# Finding a target maximum zone-centre phonon frequency without LO shift among crystals of space group P4_2/mmc

The task was to find a crystal with a maximum zone-centre phonon frequency without LO shift of 275 cm⁻¹, within 10 cm⁻¹, among 8 crystals of space group P4_2/mmc. Calculations used SevenNet-0 in SevenNet, one crystal after another. Each candidate had a mean nearest-neighbour distance from previous calculations. These values are listed below.

| candidate | mean nearest-neighbour distance (Å) |
|---|---|
| GdPtBi | 2.9701 |
| PtS | 2.3378 |
| SbS2F | 2.4221 |
| KPbAs | 2.9860 |
| YPtBi | 2.9510 |
| ZnO | 2.0244 |
| LuPtBi | 2.9132 |
| HoPtBi | 2.9398 |

The choice followed earlier results for crystals of space group P4_2/mmc. In these, the maximum zone-centre phonon frequency without LO shift was mostly lower where the mean nearest-neighbour distance was larger.

The search began with GdPtBi, which gave 135 cm⁻¹. Too low. The next candidate needed a smaller mean nearest-neighbour distance. SbS2F had 2.4221 Å and gave 272 cm⁻¹. The crystal matched the target. We stopped here.